Screening crystals that contain copper for a desired minimum optical phonon frequency

This section searches 12 crystals that contain copper for one whose minimum optical phonon frequency equals 34.0 cm⁻¹, allowing a deviation of 3.0 cm⁻¹. Each candidate is calculated separately in the unnamed code with r2SCAN.

Earlier calculations provide the volume per atom for every candidate. These values are collected below.

<table>
<tr><th>candidate</th><th>volume per atom (Å³)</th></tr>
<tr><td>ZnCu2Ag (Heusler)</td><td>13.49</td></tr>
<tr><td>AlCuSe2 (I-42d)</td><td>21.61</td></tr>
<tr><td>Cu2HgPbTe4 (I-42m)</td><td>31.15</td></tr>
<tr><td>TaCuAg2Te4 (P-42m)</td><td>30.89</td></tr>
<tr><td>CuPd2 (I4/mmm)</td><td>13.81</td></tr>
<tr><td>AlCuPt (P3m1)</td><td>13.98</td></tr>
<tr><td>Na3CuI4 (P-43m)</td><td>39.37</td></tr>
<tr><td>CuGeAs (half-Heusler)</td><td>17.61</td></tr>
<tr><td>Na2CuPS4 (I-4)</td><td>20.93</td></tr>
<tr><td>Ni3Cu3Sn2 (P-6m2)</td><td>13.19</td></tr>
<tr><td>CuInS2 (P3m1)</td><td>21.29</td></tr>
<tr><td>ScAlCu2SeS3 (P1)</td><td>20.31</td></tr>
</table>

For crystals that contain copper, previous results suggest that the volume per atom and the minimum optical phonon frequency tend to move in opposite directions: those with a larger volume per atom mostly have a lower minimum optical phonon frequency. This serves as a guide in the present search. Starting with CuInS2, the calculated minimum optical phonon frequency is 43.4 cm⁻¹. This value is too high, so a crystal with a larger volume per atom is considered next: AlCuSe2, whose volume per atom is 21.61 Å³. It gives 64.6 cm⁻¹. The result for AlCuSe2 moved away from the target, contrary to the rule of thumb, which shows that the volume per atom is not the only factor. To lower the result, a candidate with a larger volume per atom is selected, namely TaCuAg2Te4 (30.89 Å³). It yields 39.4 cm⁻¹. A linear estimate from the last two results puts the target near a volume per atom of 32.88 Å³. The closest remaining candidate is Cu2HgPbTe4 (31.15 Å³), which yields 36.1 cm⁻¹. As this value is within the tolerance of the target, the search is concluded, and this crystal is the one sought.